Calculations with LAK in VASP 6.6.1 determine at which biaxial strain in the (001) plane the density of LaAlO3 (cubic perovskite) comes to 6.370 g/cm³ within 0.006 g/cm³. The available settings are limited to -0.5, 0, +0.5 and +1 %.

We start at 0 % and obtain 6.411 g/cm³. The current value is too high. Since stretching a crystal usually lowers its density, the next run uses +1 % and gives 6.332 g/cm³. From a straight line through the two most recent runs, the target lies at roughly +0.52 %. At +0.5 %, the closest available setting, we find 6.371 g/cm³. This value is within the tolerance, which ends the search.